Among 11 crystals of space group P3m1, a crystal is sought whose minimum direct gap equals 2.19 eV, within 0.08 eV. Each candidate is calculated in turn with r2SCAN in VASP.

Known from earlier calculations, the volume per atom of the candidates is as follows.

| candidate | volume per atom (Å³) |
|---|---|
| LiYTeO | 21.3 |
| Mg4Hg2TeSe5 | 28.3 |
| HgPbSe2 | 34.3 |
| Al2BAsP2 | 18.3 |
| HfZnN2 | 12.0 |
| Al3In5N8 | 13.6 |
| MgZn7Se2S6 | 20.7 |
| AlInAs2 | 25.5 |
| Y2AlGaN4 | 14.4 |
| In6As5P | 28.0 |
| Zn4TeSe3 | 24.2 |

Guided by earlier results for crystals of space group P3m1, in which a larger volume per atom mostly came with a smaller minimum direct gap, the search picks its candidates accordingly.

1. The search starts with AlInAs2, whose minimum direct gap is found to be 1.08 eV.
2. Too low a result leads to Al2BAsP2, a candidate with a smaller volume per atom (18.3 Å³). The calculation gives 0.88 eV.
3. Against expectation from the volume per atom, the value for Al2BAsP2 lies further from the target. Other factors evidently play a part, and the search continues. Since the result falls short of the target, the next candidate is HfZnN2, with a smaller volume per atom of 12.0 Å³. Its result is 3.03 eV.
4. Joining the last two results by a straight line gives a volume per atom of roughly 14.5 Å³ for the target. With a volume per atom of 14.4 Å³, Y2AlGaN4 is the closest of those left, and its result is 2.18 eV.

The result matches the target of 2.19 eV within the tolerance, so this is the crystal that was looked for.